Which of the indium-doped crystals has the change in volume per atom we are after

To find which of 9 indium-doped crystals reaches a change in volume per atom of 1.392 % (within 0.090 %), I calculated candidates one after the other using r2SCAN in the unnamed code.

From calculations done before, the distance to the site's neighbours of each candidate is as follows:

<table>
<tr><th>candidate</th><th>crystal structure</th><th>defect</th><th>mean distance to neighbours (Å)</th></tr>
<tr><td>Zn7TeSe2S4</td><td>R3m</td><td>In-doped, cell of 42 atoms</td><td>2.7045</td></tr>
<tr><td>HfSiN2O</td><td>P2_1</td><td>In-doped, cell of 30 atoms</td><td>2.0921</td></tr>
<tr><td>Zn2SiGeAs4</td><td>I-4</td><td>In-doped, cell of 32 atoms</td><td>2.5893</td></tr>
<tr><td>Sn2PbSe2S</td><td>P3m1</td><td>In-doped, cell of 24 atoms</td><td>3.0239</td></tr>
<tr><td>Ag3Au</td><td>I4/mmm</td><td>In-doped, cell of 32 atoms</td><td>2.9341</td></tr>
<tr><td>Zn2GeSnAs4</td><td>I-4</td><td>In-doped, cell of 40 atoms</td><td>2.6117</td></tr>
<tr><td>AlGaBAs3</td><td>P3m1</td><td>In-doped, cell of 54 atoms</td><td>2.5403</td></tr>
<tr><td>SrLu2O4</td><td>Cmcm</td><td>In-doped, cell of 28 atoms</td><td>2.6120</td></tr>
<tr><td>TaMoN2</td><td>P-6</td><td>In-doped, cell of 36 atoms</td><td>2.2458</td></tr>
</table>

Among indium-doped crystals, a larger distance to the site's neighbours has mostly gone with a smaller change in volume per atom in earlier results. That steered which candidate I picked next.

Starting with In-doped SrLu2O4, I got a change in volume per atom of 0.145 %. With the result too low, In-doped TaMoN2 came next because of its smaller distance to the site's neighbours (2.2458 Å). It gave 1.414 %. This one fits, and the search ended after two runs.